For InN (zinc blende), we want to find the thickness of a film with (110) faces at which the electron affinity comes to 4.45 eV, within 0.03 eV. We answer this with calculations using RPBE in VASP. The crystal structures used here were relaxed beforehand with a different method, PBE. The settings available to us are limited to 3.6, 7.1, 10.7 and 14.3 Å, so the search has to stay within these values.

The search starts at 3.6 Å, where the result is 4.12 eV. With 10.7 Å, the next run gives 4.61 eV. We chose this setting because the first run, made at one end of the range, gave a value that was too low, which leaves only the settings on one side. The target lies between the results at 3.6 Å and 10.7 Å, so the next run is at 7.1 Å, which lies between them. It gives 4.47 eV. We have reached 4.45 eV within the tolerance, and the search ends here.

Here is a summary of each run in this example, in the same order as they were carried out.

| thickness (Å) | electron affinity (eV) |
|---|---|
| 3.6 | 4.12 |
| 10.7 | 4.61 |
| 7.1 | 4.47 |